# Search over biaxial strain in the (001) plane for a set strain normal to the plane of CoNiSi2 (Pmc2_1)

Search for the biaxial strain in the (001) plane that brings the strain normal to the plane of CoNiSi2 (Pmc2_1) to -0.4 %, within 0.1 %, using r2SCAN calculations in VASP. Calculations are limited to the settings -1, -0.5, +0.5 and +1 %.

At -0.5 % the result is 0.4 %. As the value is too high and a crystal that is stretched in a plane usually gets thinner across it, the search moves to +1 %. This gives -0.8 %.

A straight line through the last two runs reaches the target at about +0.50 %. Nearest available setting is +0.5 %, which gives -0.4 %. Inside the tolerance, so search finished. Total: three runs.

All runs described above are listed below in the order in which they were made.

```json
[
  {"strain (%)": -0.5, "normal strain (%)": 0.4},
  {"strain (%)": 1, "normal strain (%)": -0.8},
  {"strain (%)": 0.5, "normal strain (%)": -0.4}
]
```